The question is simple: for which pressure does the lattice parameter c of TiGe2O6 (C222) come to 6.0577 Å, within a margin of 0.0030 Å? Calculations with rigid-ion Morse in LAMMPS supply the answer. The choice is limited, as the calculations can be carried out only at 0, 2.5, 5 and 7.5 GPa.

The opening run is made at 0 GPa and returns 6.1036 Å. So far the value is too high. Since pressure usually shortens the lattice parameters, the next setting to try is 5 GPa, which gives 6.0560 Å. Close enough to the target of 6.0577 Å, that result ends the search. Between the runs, an interpolation puts exactly 6.0577 Å at about 4.82 GPa.